**Finding the strain along [11-20] under uniaxial stress that gives La2O3 (P-3m1) a set volume per atom**

Task: find the strain along [11-20] under uniaxial stress at which La2O3 (P-3m1) has a volume per atom of 16.00 Å³ ± 0.01 Å³, using PBEsol in VASP. The available settings are 0, +1, +2 and +3 %, and no others.

A first calculation at 0 % yields 15.94 Å³.
The value so far is too low. Since stretching a crystal usually gives it more volume, the next setting is +2 %, which gives 16.00 Å³.
The result is close enough to 16.00 Å³, and the search ends here.